MoPI (P-6m2): adjusting pressure to reach a set mean nearest-neighbour distance

The question was at which pressure the mean nearest-neighbour distance of MoPI (P-6m2) reaches 2.617 Å, within 0.001 Å. We answered it with rev-vdW-DF2 calculations in VASP. The possible settings were 0, 1, 2 and 4 GPa, and runs were restricted to these.

At 0 GPa, the first calculation gave 2.621 Å. Because pressure usually brings the atoms closer together and the last result was too high, the next setting followed directly: 2 GPa. Its run gave 2.612 Å.

Drawing a straight line through the last two results put the target near 0.9 GPa. The closest setting we could use was 1 GPa. It gave 2.617 Å. The value was within the tolerance, so we stopped after three runs.